I searched for the biaxial strain in the (0001) plane that gives GeBiSbTe4 (R3m) an in-plane stress of 0.9 GPa, accepting a deviation of 0.1 GPa. All runs used rVV10 with the unnamed code. The available settings are limited to -1.6, -0.8, +0.8 and +1.6 %, so the answer has to be taken from among these.

At −1.6 %, the calculation gives −1.0 GPa.

Because more stretching needs more tensile stress, and the current value is too low, the appropriate next step is −0.8 %. The run there gives −0.5 GPa.

A straight line through the last two runs reaches the target at about +1.44 %. The nearest available setting is +1.6 %, which gave 0.9 GPa.

This lies within the tolerance, so the search ends here.

Below is a summary of every run mentioned above, listed in the order in which it was made.

```
strain (%)  in-plane stress (GPa)
−1.6                         −1.0
−0.8                         −0.5
1.6                           0.9
```